## Search over pressure for a target lattice parameter a in Ta (bcc)

For Ta (bcc), the goal is a lattice parameter a of 3.2805 Å within 0.0030 Å, and the pressure that gives it is sought through EAM calculations in LAMMPS 22 Jul 2025. Only the settings 0, 4, 8 and 12 GPa were available for the runs.

At 8 GPa, the first run yields 3.2625 Å. The value so far is too low. Since pressure usually shortens the lattice parameters, the next setting is 4 GPa, which gives 3.2824 Å. That result lies close enough to 3.2805 Å, so no further run is needed.